Search over share of Hf replaced by Zr for the lattice parameter c of Hf4CN3 (Cmmm)

Sought: the share of Hf replaced by Zr that gives Hf4CN3 (Cmmm) a lattice parameter c of 3.2492 Å ± 0.0020 Å. Method: PBE. Program: VASP. Calculations are available only at 0, 25, 50, 75 and 100 %.

At 0 %, the calculation yields 3.2279 Å. Run 1 was placed at a boundary setting and returned a value below the target. All remaining candidates lie on one side of it. The next run, at 25 %, returned 3.2367 Å. A straight line through the last two results puts the target near 61 %. At 50 %, the nearest setting available, the value is 3.2493 Å. This satisfies the tolerance for the target value 3.2492 Å, and the search ends after three runs.